Searching over the shear strain between [110] and [001] for a wanted mean nearest-neighbour distance of Fe7Co4Ni3 (P4mm)

Here we search for the shear strain between [110] and [001] that gives Fe7Co4Ni3 (P4mm) a mean nearest-neighbour distance of 2.457 Å, to within 0.001 Å. The calculations are done with EAM, using LAMMPS 22 Jul 2025. It helps to know from the start that runs are possible only at 0, +0.75, +1.5 and +2.25 % and at no setting in between.

To start, we run the calculation at +1.5 %. It gives 2.441 Å. So far the value is too low. To learn which way to move, we need a second point, and we take it at +2.25 %. The result is 2.432 Å. The last two runs define a straight line, and that line reaches the target near +0.17 %. The closest setting on offer is 0 %. It gives 2.458 Å. This is within the tolerance, so we stop. In total the search needed three runs.

The following table gathers the runs we have just walked through, from first to last.

```json
[
  {"strain (%)": 1.5, "mean nearest-neighbour distance (Å)": 2.441},
  {"strain (%)": 2.25, "mean nearest-neighbour distance (Å)": 2.432},
  {"strain (%)": 0, "mean nearest-neighbour distance (Å)": 2.458}
]
```